### Which pressure yields the wanted lattice parameter c in ZrGeO4 (I4_1/a)

At what pressure does the lattice parameter c of ZrGeO4 (I4_1/a) reach 10.2587 Å, within 0.0100 Å? Calculations with rigid-ion Morse in LAMMPS answer this. The available settings are 0, 5, 10 and 15 GPa. No others can be computed.

The first setting tried is 0 GPa. It yields 10.4298 Å. So far the result is too high. We know that pressure usually shortens the lattice parameters. That points to 5 GPa, which gives 10.3401 Å. A linear estimate from the last two points gives about 9.5 GPa. We run the closest available setting, 10 GPa, and get 10.2636 Å. That is within the tolerance, so no further run is needed. Total: three runs.